Which biaxial strain in the (001) plane gives SiC (I-4m2) the wanted strain normal to the plane

The question is at which biaxial strain in the (001) plane the strain normal to the plane of SiC (I-4m2) reaches 0.63 %, within 0.20 %. I answered it with PBE+D3(BJ)-ATM calculations in the unnamed code. Runs are possible only at -2, -1, +1 and +2 %.

The first run, at -2 %, gives 1.39 %. The value so far is too high. Since a crystal that is stretched in a plane usually gets thinner across it, the next run was -1 %, which gave 0.69 %. That is within the tolerance of the target, so the search ends here.